# Matching a wanted substitution energy within lead-doped crystals

We want a crystal with a substitution energy of 4.455 eV, give or take 0.200 eV, from a set of 9 lead-doped crystals. Each candidate gets its own r2SCAN+rVV10 calculation in the unnamed plane-wave code. For reference, the table below gives the distance to the site's neighbours of the candidates, taken from earlier calculations.

| candidate | crystal structure | defect | mean distance to neighbours (Å) |
|---|---|---|---|
| BaCaTi2O6 | Amm2 | Pb-doped, cell of 40 atoms | 2.8129 |
| BaSrTi2O6 | P4mm | Pb-doped, cell of 40 atoms | 2.7925 |
| ScAlGaInO6 | R3 | Pb-doped, cell of 40 atoms | 2.3185 |
| La2O3 | P-3m1 | Pb-doped, cell of 45 atoms | 2.5698 |
| Mg2InAgTe4 | I-42m | Pb-doped, cell of 40 atoms | 2.9954 |
| Ba2In2O5 | Ima2 | Pb-doped, cell of 36 atoms | 2.2688 |
| BaCuSi2P3 | P2_1/m | Pb-doped, cell of 28 atoms | 2.6253 |
| Cr2WP3 | P-6m2 | Pb-doped, cell of 24 atoms | 2.6099 |
| CuInS2 | P-4m2 | Pb-doped, cell of 32 atoms | 2.7040 |

The choice is guided by earlier results for lead-doped crystals. There, crystals with a larger distance to the site's neighbours mostly had a lower substitution energy.

We start with Pb-doped Cr2WP3 and get 6.075 eV.

Since the result is too high, we turn to Pb-doped BaSrTi2O6, which has a larger distance to the site's neighbours (2.7925 Å). It gives 4.678 eV.

Drawing a straight line through the last two results, the target should lie near a distance to the site's neighbours of 2.8216 Å. The closest remaining candidate is Pb-doped BaCaTi2O6 (2.8129 Å), which gave 4.387 eV.

That fits the target of 4.455 eV. The crystal is found after three runs.